The aim here is to find which of 12 crystals that contain tin has a mean nearest-neighbour distance of 2.852 Å within 0.030 Å, calculating the mean nearest-neighbour distance with PET-MAD-S 1.6 in UPET for one candidate at a time.

Known values of the mean atomic mass for all candidates are collected in the following table.

| candidate | structure | mean atomic mass (u) |
|---|---|---|
| SrSc2SnO6 | R32 | 39.2 |
| ZrSnN2 | Ima2 | 59.5 |
| ZrSnH3 | Cmcm | 42.6 |
| SnGeSiC | R3m | 57.9 |
| Sn2TeSe | C2/m | 111.0 |
| InAuSn | R-3m | 143.5 |
| ZnSnN2 | R3m | 53.0 |
| Si2GeSn | Pmm2 | 61.9 |
| Si7Sn | Pmm2 | 39.4 |
| PtSn2 | Pnnm | 144.2 |
| SiSnAs2 | I-42d | 74.2 |
| CaSnO3 | cubic perovskite | 41.4 |

Earlier results for crystals that contain tin show that those with a higher mean atomic mass mostly have a larger mean nearest-neighbour distance, and this guided the choice of candidates.

For SnGeSiC, the first candidate, the calculated mean nearest-neighbour distance is 2.091 Å.

As the result falls short of the target, InAuSn, with a higher mean atomic mass of 143.5 u, is calculated next and gives 2.865 Å.

The value is close enough to 2.852 Å to identify this crystal as the one sought, after two runs.